At which pressure does the lattice parameter c of KLaSn2O6 (P4/mmm) reach 8.122 Å, within 0.007 Å? We answer this with PBE calculations in the unnamed plane-wave code. Calculations are available only at 0, 2.5, 5, 7.5 and 10 GPa.

The search begins at 10 GPa, with a result of 8.106 Å.

The value obtained so far is too low. It is known that pressure usually shortens the lattice parameters, so the search moves to 5 GPa and obtains 8.177 Å.

The runs at 5 GPa and 10 GPa enclose the target. An intermediate run at 7.5 GPa returns 8.141 Å.

No available setting meets the tolerance. The target 8.122 Å falls between the results for 7.5 GPa and 10 GPa, of which 10 GPa comes closest at 8.106 Å, and a straight line between them reaches the target near 8.9 GPa.